The question was which of 11 crystals that contain arsenic had a lattice thermal conductivity at 300 K of 10.5 W/(m K), within 0.7 W/(m K). It was answered by PBEsol calculations in the unnamed code, one candidate after another.

The Debye temperature of each candidate was known from earlier calculations and is listed below.

```
candidate    structure  elastic Debye temperature (K)
Al5Sb4As           R3m                         294.98
AlIn5As3P3        P3m1                         282.73
Al2In2BiAs3       Amm2                         242.77
Ga2SbAs           P3m1                         283.69
In7Sb6As           R3m                         198.02
AlIn5Sb3As3       P3m1                         220.69
Ga7Sb6As           R3m                         261.64
In4SbAs2P          R3m                         229.35
Al2In2SbAs3       Amm2                         271.43
Al2In4As5P        P3m1                         278.31
Al7Sb6As           R3m                         290.81
```

For crystals that contain arsenic, earlier results indicated that the lattice thermal conductivity at 300 K is mostly higher where the Debye temperature is higher. This was used to pick candidates. First, AlIn5As3P3 was calculated, giving 19.3 W/(m K). The value exceeded the target, so the search moved to a lower Debye temperature, taking In4SbAs2P (229.35 K). It gave 10.1 W/(m K). This crystal satisfied the target within the tolerance, and no further candidates were checked.